Among 11 crystals of space group P-3m1, one with a maximum zone-centre phonon frequency without LO shift of 600.1 cm⁻¹, within 30.0 cm⁻¹, is sought. Candidates are calculated one at a time with PET-OMat-S+D3(BJ) in UPET 0.3.1.

Known values of mean nearest-neighbour distance from earlier calculations:

| candidate | mean nearest-neighbour distance (Å) |
|---|---|
| Pt3SnS8 | 2.4104 |
| MgMn2O8 | 1.6444 |
| La2SO2 | 2.5332 |
| Pt2SnS6 | 2.4533 |
| SnBi2Sb2Te7 | 3.0686 |
| Bi2SeS2 | 2.7082 |
| Mg2In2Te2Se3 | 2.6536 |
| CeAg2As2 | 2.6988 |
| Hf2CN4 | 1.7156 |
| Gd2SO2 | 2.4136 |
| Zr2SN2 | 2.2597 |

The choice is guided by earlier results for crystals of space group P-3m1: where the mean nearest-neighbour distance is larger, values of maximum zone-centre phonon frequency without LO shift are mostly lower.

Calculated first, Gd2SO2 gives 430.2 cm⁻¹. Too low. Moving to a smaller mean nearest-neighbour distance, the next candidate is Zr2SN2 (2.2597 Å), which yields 589.7 cm⁻¹. This crystal is the one looked for, found after two runs.